The search ran over 14 crystals that contain oxygen, looking for a band gap of 5.749 eV within 0.200 eV. Candidates were calculated one after another with WC in Quantum ESPRESSO 7.5. All the crystal structures had been relaxed beforehand with PBEsol, and those were the structures the calculations used. For every candidate the mean atomic mass was on hand from the start, listed in the table below.

```
candidate                  mean atomic mass (u)
NaNbO3 (cubic perovskite)                  32.8
NaLi7HfO6 (P1)                             23.1
Mg2SiGeO6 (Cc)                             24.5
ReWO6 (P4/mmm)                             58.3
BaCaSn2O6 (Imm2)                           51.1
SiO2 (P1)                                  20.0
Zr2TiPb3O9 (P3m1)                          66.4
ScAl2InO6 (R3)                             31.0
La2ScAlO6 (R-3)                            44.6
ScTaO4 (Cmmm)                              48.3
Hf2TiVO8 (P2)                              48.6
LiInO (P4/mmm)                             45.9
MoPbO3 (cubic perovskite)                  70.2
ScBi3S2O4 (Amm2)                           80.0
```

Among crystals that contain oxygen, earlier results showed a higher mean atomic mass mostly going with a smaller band gap, and that guided which candidate we picked.

Our first calculation was for NaNbO3 and gave a band gap of 1.635 eV. It was too low, so we went for a crystal with a lower mean atomic mass. That was SiO2, at 20.0 u, and it came out at 5.650 eV. That matched the target of 5.749 eV, and the search ended after two runs.